We search 10 crystals that contain iodine for a density of 2.577 g/cm³, within 0.100 g/cm³, calculating one candidate after another with LAK as implemented in VASP.

The candidates and their known mean atomic mass are as follows.

| candidate | structure | mean atomic mass (u) |
|---|---|---|
| PbBIF4 | F-43m | 60.13 |
| NaS4I | I4_1/amd | 46.35 |
| Li2IBr | P4/mmm | 55.17 |
| BaBIF4 | F-43m | 50.15 |
| K2CaIN | P4/mmm | 51.84 |
| K2ICl | P4/mmm | 60.14 |
| CsPbI3 | Cmcm | 144.16 |
| RbI | rock salt | 106.18 |
| Cs2AgSbI6 | Fm-3m | 125.69 |
| CaAg2IN | P4/mmm | 79.34 |

Earlier results for crystals that contain iodine show that those with a higher mean atomic mass mostly have a higher density, which helps guide the choice here.

1. The first candidate is K2CaIN, with a density of 2.804 g/cm³.
2. Too high, so a lower mean atomic mass is called for. The next choice is NaS4I, at 46.35 u, and it yields 2.533 g/cm³.

So this crystal is the one sought, found in two runs.